# Locating the biaxial strain in the (0001) plane at which HfSiO4 (P-6m2) reaches a set density

Using VASP with PBEsol, we vary the biaxial strain in the (0001) plane for HfSiO4 (P-6m2) until its density comes to 3.391 g/cm³, within 0.007 g/cm³. Calculations can be done at -4.5, -3, -1.5 and 0 % only, which sets the resolution of the answer.

A first run at 0 % yields 3.264 g/cm³. The value so far is too low. Since stretching a crystal usually lowers its density, the next run moves to -1.5 %. It gives 3.304 g/cm³. Drawing a straight line through the last two points gives about -4.8 %. The nearest setting we can use, -4.5 %, yields 3.396 g/cm³. With this, the target is met and the search is complete.

The runs from this report are summarised below in the order they were made.

| strain (%) | density (g/cm³) |
|---|---|
| 0 | 3.264 |
| -1.5 | 3.304 |
| -4.5 | 3.396 |